The task is to find the biaxial strain in the (0001) plane at which BaHfN2 (R3m) has a strain normal to the plane of -0.6 %, to within 0.1 %. The strain normal to the plane is calculated with PBEsol in VASP 6.6.1. Runs are possible at -2.4, -1.2, +1.2 and +2.4 % and at no other setting.

The search begins with a run at -2.4 %, which gives 1.2 %. It is known that a crystal that is stretched in a plane usually gets thinner across it. Since the value so far is too high, this points the search toward -1.2 %, and that setting gives 0.6 %. A linear estimate based on the last two runs gives about +1.2 %. Running at the nearest setting, +1.2 %, yields -0.6 %. The search is therefore complete after three runs, with the result within the tolerance.